Here's a search through 15 crystals that contain arsenic for a volume per atom of 19.43 Å³ (tolerance 0.50 Å³). Each volume per atom is a MACE-MPA-0 calculation in MACE, done one candidate at a time.

The table lists the mean atomic mass of each candidate, which was known beforehand:

| candidate | structure | mean atomic mass (u) |
|---|---|---|
| InBAsP | I2_12_12_1 | 57.9 |
| Al4Sb3As | P-43m | 68.5 |
| GaInAs2 | C2 | 83.6 |
| Ga3AlAs4 | R3m | 67.0 |
| Al4In4SbAs7 | Pm | 75.8 |
| Ga2In3AsP4 | R3m | 68.3 |
| BaSrAs | Imm2 | 100.0 |
| Al4GaAs5 | Cm | 55.2 |
| AlGa4As5 | Imm2 | 68.0 |
| AlGaIn2Sb3As | Amm2 | 95.8 |
| AlGaIn2As4 | R3m | 78.3 |
| GaInAs2 | P4/mmm | 83.6 |
| AlGaBAs3 | C222_1 | 55.4 |
| Al4Sb2AsP | I-4 | 57.2 |
| Ga8AsP7 | R3 | 53.1 |

Earlier results for crystals that contain arsenic show that a higher mean atomic mass mostly goes with a larger volume per atom, so that's a useful guide for picking the next candidate.

The first calculation is for Al4GaAs5. It gives 23.44 Å³.

That's too high, so next is a crystal with a lower mean atomic mass: Ga8AsP7, at 53.1 u. It gives 19.79 Å³.

This crystal fits 19.43 Å³, which means the search is over after two runs.